Calculations with PET-OMAD-S in UPET are used to identify which of 11 crystals of space group P3m1 has a longitudinal speed of sound of 6.06 km/s, within 0.09 km/s. The candidates are treated one at a time. The table below gives, for each candidate, the mean nearest-neighbour distance from earlier calculations.

| candidate | mean nearest-neighbour distance (Å) |
|---|---|
| NbVC | 2.08 |
| Ca2Mg4Bi3Sb | 2.97 |
| MgCd3TeSe3 | 2.64 |
| Ga3Sb2As | 2.55 |
| CuBSe2 | 2.11 |
| In3AsPN | 2.38 |
| AlGa2As3 | 2.45 |
| Ge11Pb | 2.49 |
| HfTiMoN3 | 2.14 |
| Ga3In2AuAs6 | 2.49 |
| BaAlGeH | 2.15 |

Earlier results for crystals of space group P3m1 show that those with a larger mean nearest-neighbour distance mostly have a lower longitudinal speed of sound. This guides the choice of candidates.

The first crystal calculated is Ca2Mg4Bi3Sb, with the result 3.63 km/s. As the value falls short of the target, the next candidate is chosen with a smaller mean nearest-neighbour distance. This is In3AsPN (2.38 Å), which yields 4.38 km/s. The result lies below the target. Moving to a smaller mean nearest-neighbour distance, the next candidate is NbVC, at 2.08 Å, and it gives 6.47 km/s. A straight line through the last two results puts the target at a mean nearest-neighbour distance of about 2.14 Å. HfTiMoN3 comes nearest among those left, at 2.14 Å. It gives 6.00 km/s. This identifies the crystal sought, after four runs.